**Crystals of space group R3m that contain selenium: identification of a crystal with a specified mean nearest-neighbour distance**

Among 11 crystals of space group R3m that contain selenium, a crystal with a mean nearest-neighbour distance of 2.53 Å, within 0.01 Å, was sought. The mean nearest-neighbour distance was calculated for one candidate at a time with optB88-vdW in VASP. Each candidate is listed below with its mean atomic mass, which was available before the search.

| candidate | mean atomic mass (u) |
|---|---|
| MgHgTeSe | 108 |
| ScZnAsSe | 66 |
| AlCuSe2 | 62 |
| In2TeSe | 109 |
| Ga2TeSe | 87 |
| GaSe | 74 |
| ZnBiAsSe | 107 |
| ZnInAsSe | 84 |
| CoPtSeO | 87 |
| ZnTlAsSe | 106 |
| Al2TeSe | 65 |

Within crystals of space group R3m that contain selenium, earlier results link a higher mean atomic mass to a larger mean nearest-neighbour distance in most cases. The candidates were chosen on this basis.

First, ScZnAsSe was calculated. The result is 2.51 Å. The value lies below the target. GaSe, whose mean atomic mass is higher at 74 u, was calculated next and gives 2.48 Å. Against the rule of thumb, GaSe lies further from the target. Other factors than the mean atomic mass evidently matter. The search continues. Since the value falls short of the target, ZnInAsSe was taken next because of its higher mean atomic mass of 84 u. The result is 2.52 Å. The result matches the target of 2.53 Å within the tolerance, so this is the crystal sought.